Among 13 crystals of space group R-3, we look for one whose transverse speed of sound equals 5.136 km/s within 0.050 km/s. The chgnet package calculates the transverse speed of sound at the CHGNet 0.3.0 level for one candidate at a time.

We already know the volume per atom of each candidate from earlier calculations, listed here.

| candidate | volume per atom (Å³) |
|---|---|
| Mn3SO6 | 11.049 |
| Lu2O3 | 14.445 |
| Al2O3 | 9.208 |
| Li2TaSbO6 | 10.885 |
| Y2ZnNiO6 | 11.091 |
| Ga2O3 | 10.602 |
| KSbO3 | 16.083 |
| NaSbO3 | 13.570 |
| Si | 18.538 |
| HfNiO3 | 11.517 |
| La2CdNiO6 | 12.916 |
| Na2VOsO6 | 10.992 |
| LiNbO3 | 11.689 |

The choice draws on earlier results for crystals of space group R-3: where the volume per atom is larger, the transverse speed of sound is mostly lower. The search begins with KSbO3. Its transverse speed of sound comes out at 2.523 km/s. Too low. The next choice is Al2O3, with a smaller volume per atom of 9.208 Å³, and it returns 5.145 km/s. The result lies within the tolerance, so this is the crystal we look for, found after two runs.